### Search among films that contain aluminium for a chosen work function

The target is a work function of 4.388 eV, with a tolerance of 0.030 eV. The candidates are 14 films that contain aluminium. The work function comes from PBE calculations in GPAW 26.7.0, one crystal at a time. For each candidate, the mean nearest-neighbour distance is known from earlier calculations. The values follow.

```
candidate       crystal structure                     film  mean nearest-neighbour distance (Å)
Al5As3N2(110)                   –   10 Å, N at the surface                                 2.18
AlCu3(111)                      –   8 Å, Al at the surface                                 2.59
TiTaAl3Ag(010)               Amm2                    6.0 Å                                 2.77
AlGeAsSe(110)              P4/mmm                   16.4 Å                                 2.62
TiAl6Mo(010)                 C2/m                    7.6 Å                                 2.67
TiAl4(100)                      –  11 Å, Al at the surface                                 2.73
Al6InCd2(100)                   –   9 Å, In at the surface                                 2.81
Mg3Zn5Al2(100)                  –   8 Å, Al at the surface                                 2.68
Ba2AlAs(010)                    –   8 Å, Al at the surface                                 3.02
AlIn(101)                  P4/mmm                   10.3 Å                                 2.92
TiAl2(100)                   Cmmm                    5.9 Å                                 2.76
AlNi(110)               CsCl type                    6.1 Å                                 2.46
Al3Ga(100)                 P2_1/m                   19.9 Å                                 2.83
AlGaAu(110)          half-Heusler                    6.5 Å                                 2.65
```

The choice is guided by earlier results for films that contain aluminium. In these, a larger mean nearest-neighbour distance mostly comes with a smaller work function.

Starting with Al6InCd2(100) gives 3.824 eV.

The value falls short. Moving to a smaller mean nearest-neighbour distance, the next candidate is AlCu3(111) (2.59 Å). It gives 4.651 eV.

Linear estimate from the last two results: mean nearest-neighbour distance of about 2.66 Å. Nearest remaining candidate: TiAl6Mo(010), at 2.67 Å. Result: 4.388 eV.

This crystal is the one sought. The search ends.